**Finding a wanted mean nearest-neighbour distance among crystals that contain scandium**

Among 14 crystals that contain scandium, one is sought whose mean nearest-neighbour distance equals 1.62 Å within 0.04 Å. Each candidate is calculated in turn with PBEsol in VASP 6.6.1. The following table gives the known mean atomic mass of every candidate.

<table>
<tr><th>candidate</th><th>mean atomic mass (u)</th></tr>
<tr><td>ScAl4Ga2InP8 (Pm)</td><td>40.9</td></tr>
<tr><td>CaScSi (P4/nmm)</td><td>37.7</td></tr>
<tr><td>LaScAl2O6 (R3)</td><td>33.4</td></tr>
<tr><td>ScAu2 (I4/mmm)</td><td>146.3</td></tr>
<tr><td>Sc6RhTe2 (P-62m)</td><td>69.8</td></tr>
<tr><td>YScV2O8 (I-4)</td><td>30.3</td></tr>
<tr><td>Sc4Ga3N7 (Cm)</td><td>34.8</td></tr>
<tr><td>Y2Sc5InN8 (C222)</td><td>39.3</td></tr>
<tr><td>ScBN2 (Amm2)</td><td>20.9</td></tr>
<tr><td>ScCuSn2O6 (Pmm2)</td><td>44.2</td></tr>
<tr><td>YSc2AlN4 (Pmmm)</td><td>32.7</td></tr>
<tr><td>LaLuSc2O6 (P4/mmm)</td><td>50.0</td></tr>
<tr><td>Sc3InSe2O4 (Amm2)</td><td>47.2</td></tr>
<tr><td>ScV4N5 (P4/mmm)</td><td>31.9</td></tr>
</table>

In earlier results for crystals that contain scandium, those with a higher mean atomic mass mostly had a larger mean nearest-neighbour distance. The search relies on this trend when choosing candidates. For the first candidate, LaLuSc2O6, the calculated mean nearest-neighbour distance is 2.15 Å. The result lies above the target, so the search turns to ScBN2, whose mean atomic mass of 20.9 u is lower. Its calculated value is 1.60 Å. This crystal meets the target of 1.62 Å within the tolerance, and the search ends after two runs.